For OsO2 (rutile), the task is to tune the pressure until the basal-plane Drude plasma energy is 3.569 eV, within 0.008 eV. Each setting is calculated with PBEsol in the unnamed code. The available settings are 0, 5, 10 and 15 GPa, and any answer must come from this list.

The first run, at 0 GPa, gives 3.515 eV. The first run already used the setting at the end of the range, and its value came out too low. Only settings on one side remain, so the next run used 10 GPa, which gave 3.618 eV.

A linear estimate from the two most recent runs gives about 5.2 GPa. The nearest available setting is 5 GPa, which yields 3.565 eV. That result falls inside the tolerance, and the search ends after three runs.

All runs mentioned above appear in the table below, in the same order in which they were made.

| pressure (GPa) | basal-plane Drude plasma energy (eV) |
|---|---|
| 0 | 3.515 |
| 10 | 3.618 |
| 5 | 3.565 |